At which biaxial strain in the (100) plane does the mean nearest-neighbour distance of Bi3SbTe6 (Cm) come to 3.0882 Å, within 0.0020 Å? This is answered with PBE+D3(BJ) in VASP 6.6.1. The available runs are limited to -2, -1, 0, +1 and +2 %.

Starting at 0 %, the value is 3.0691 Å.

The next run uses +2 % and gives 3.0869 Å. This choice follows from the last result, which was too low, and from the fact that stretching a crystal usually moves its atoms apart.

This is within the tolerance. The search ends here.